Matching a wanted bulk modulus within crystals that contain tellurium

The aim is to find, among 8 crystals that contain tellurium, one with a bulk modulus of 36.64 GPa to within 2.00 GPa. Each candidate is calculated in turn with PET-OMat-S in UPET. The table lists the volume per atom for each candidate, taken from earlier calculations.

| candidate | structure | volume per atom (Å³) |
|---|---|---|
| MnNiTeSe | P3m1 | 18.8 |
| IrTe2 | Pnnm | 24.7 |
| Hg5Te2S3 | I-4m2 | 30.7 |
| ZnTe | wurtzite | 29.6 |
| Al2TeC | R3m | 19.4 |
| MgZnHgTe3 | P3m1 | 33.6 |
| TlAgTeS | P1 | 31.1 |
| Mg3Te2S | C2/m | 23.7 |

Candidates are chosen using a trend seen in earlier results for crystals that contain tellurium. Those with a larger volume per atom mostly show a lower bulk modulus. The first candidate is Mg3Te2S, and its bulk modulus comes out as 52.62 GPa. Since the value is above the target, we turn to ZnTe, with a larger volume per atom of 29.6 Å³. It returns 40.70 GPa. A straight line through the last two results puts the target at a volume per atom of about 31.6 Å³. Of the remaining candidates, TlAgTeS comes nearest (31.1 Å³), and it gives 37.19 GPa. With this, the crystal that was looked for is found.